Which of 11 films with (110) faces has an electron affinity of 3.92 eV, within 0.10 eV? To find out, I calculated the electron affinity for one candidate at a time. I used HSE06 in VASP 6.6.1. These calculations start from structures that had already been relaxed with PBEsol.

For each candidate, the band gap is already known from earlier work. The table shows these values.

```
candidate,crystal structure,film,band gap (eV)
SiO2(110),–,"11 Å, O at the surface",5.5
InP(110),–,"8 Å, P at the surface",2.0
Ga2BiSb(110),–,"9 Å, Bi at the surface",0.9
KNaLi2Te2(110),Pmma,9.3 Å,2.8
CuInS2(110),I-42d,7.8 Å,1.8
GaCuTe2(110),I-42d,6.4 Å,0.9
Al3Sb2P(110),Cmc2_1,12.5 Å,1.9
CsF(110),rock salt,12.8 Å,5.7
YbH2(110),Pnma,5.9 Å,3.7
HgTe(110),zinc blende,4.6 Å,2.0
CaMgTe2(110),–,"9 Å, Mg at the surface",1.6
```

We use a trend to guide the search. For films with (110) faces, earlier results link a larger band gap to a smaller electron affinity in most cases. I started with CsF(110). The calculation gives 0.83 eV. The value lies below the target. A crystal with a smaller band gap is therefore next. This is CaMgTe2(110), at 1.6 eV. The result is 3.96 eV. The result lies within the tolerance. This crystal is the answer, found after two runs.